Using GLLB-SC in GPAW 26.7.0, we go through 12 crystals that contain tin one by one, looking for a minimum direct gap of 1.49 eV within 0.05 eV. We took structures that had already been relaxed with PBE+D3(BJ).

For every candidate, the mean atomic mass is known in advance. Here they are:

\begin{tabular}{lrr}
\hline
candidate & structure & mean atomic mass (u) \\
\hline
TiSnSe2S2 & P3m1 & 64.8 \\
ZrSnS4 & P3m1 & 56.4 \\
Pt2Sn2SeS7 & P3m1 & 77.6 \\
SnSeS & P1 & 76.6 \\
ZrHfSnSe6 & P3m1 & 95.8 \\
PtSn2Se4S2 & Cm & 90.3 \\
Sn3SeS5 & P3m1 & 66.2 \\
SnNCl & P3m1 & 56.1 \\
HfSn2S6 & P-3m1 & 67.6 \\
Sr2SnPbF8 & P4mm & 54.4 \\
HfSnSe4 & P-3m1 & 102.2 \\
HfSnS4 & P-3m1 & 70.9 \\
\hline
\end{tabular}

Past results for crystals that contain tin point the way: a higher mean atomic mass has mostly come with a smaller minimum direct gap, and the choice follows from that.

The search begins with Sr2SnPbF8. Its minimum direct gap is 5.63 eV.

The result is too high, so the next mean atomic mass should be higher. ZrHfSnSe6 has 95.8 u. It gives 1.45 eV.

So this is the one, and no further candidates need checking.